This memo sets out a search among 12 crystals of four elements for a mean nearest-neighbour distance of 2.296 Å within 0.030 Å, calculating one candidate at a time with LAK in VASP. The mean atomic mass of each candidate is already known and is listed below.

```
candidate             mean atomic mass (u)
AlGaIn2N4 (P3m1)                     47.80
Li2La2Si2Ge (Cmc2_1)                 60.07
Ba2WMoO6 (Fm-3m)                     65.04
Cs2NaInCl6 (Fm-3m)                   61.63
ZrTaV2Ge2 (P4mm)                     86.55
CaPbPBr (Pmm2)                       89.54
AlGaIn2P4 (P3m1)                     56.28
LiAgB2S4 (I-4)                       33.08
Al2GaInP4 (Pm)                       45.30
AlGaIn2As4 (P3m1)                    78.25
Hf2Ni2Si3Ge (Pm)                     78.91
CsCdBr2Cl (P4/mmm)                   88.12
```

Among crystals of four elements, a higher mean atomic mass has generally gone with a larger mean nearest-neighbour distance in earlier results, and the search is steered accordingly.

Starting with CaPbPBr, the mean nearest-neighbour distance comes out at 2.763 Å.

Since the value is too high, the search moves to a lower mean atomic mass and takes Li2La2Si2Ge (60.07 u), which yields 2.748 Å.

Being too high, this points towards a lower mean atomic mass. The candidate LiAgB2S4, with a mean atomic mass of 33.08 u, gives 2.098 Å.

The straight line through the two latest results meets the target at a mean atomic mass of about 41.30 u. Among the remaining crystals Al2GaInP4, with 45.30 u, is closest, and its result is 2.398 Å.

Outcome: no match found. The guiding rule, taken together with the results so far, places the mean atomic mass of the required crystal between 33.08 u and 45.30 u. No untried candidate lies in that interval. Closest result recorded: Al2GaInP4, with 2.398 Å.